We have 11 crystals that contain selenium and want the one whose formation energy is −0.77 eV/atom, give or take 0.02 eV/atom. Each candidate is calculated separately with revPBE in GPAW.

For each candidate the mean atomic mass is already available:

| candidate | structure | mean atomic mass (u) |
|---|---|---|
| Sn2TeSe | R-3m | 111 |
| Ge2Se3S | C2 | 69 |
| MgSnSeS | R3m | 64 |
| Pb2TeSe | P3m1 | 155 |
| MgSnSe2 | P4/mmm | 75 |
| MgPb2SeS2 | Immm | 97 |
| CoAuSe2 | R3m | 103 |
| KNbSe3 | R3m | 74 |
| MgSe | rock salt | 52 |
| Cd2TeSe | P-4m2 | 108 |
| SnPbTeSe | R3m | 133 |

Among crystals that contain selenium, a higher mean atomic mass has mostly gone together with a higher formation energy in earlier results, and we can use that to pick candidates.

I started with MgSe, which gives −1.19 eV/atom. We are below the target, so I chose MgPb2SeS2, which has a higher mean atomic mass (97 u). The calculation gives −0.72 eV/atom. We are above the target, so I chose MgSnSe2, which has a lower mean atomic mass (75 u). The calculation gives −0.70 eV/atom. Contrary to the rule of thumb, MgSnSe2 ends up further from the target, so other things besides the mean atomic mass matter. We are above the target, so I chose Ge2Se3S, which has a lower mean atomic mass (69 u). The calculation gives −0.26 eV/atom. So Ge2Se3S didn't follow the trend. Its result is further off, and the mean atomic mass is evidently not all that counts. We are above the target, so I chose MgSnSeS, which has a lower mean atomic mass (64 u). The calculation gives −0.76 eV/atom. So this crystal is the one, found after five runs.